In this part I wanted to find out at which share of Si replaced by Ge the density of NiSi2 (fluorite) reaches 6.26 g/cm³, within 0.10 g/cm³. To answer this I ran calculations with PET-OMAD-S in UPET. My calculations are limited to the settings 0, 37.5, 50, 75 and 100 %.

For a starting point I chose 100 %. This gave 7.45 g/cm³. The starting setting was already at the limit of the range, and the value was too high, so only one direction was left to search. The run with 50 % gave 6.26 g/cm³. Since this lies within the tolerance, I took it as the final result and stopped.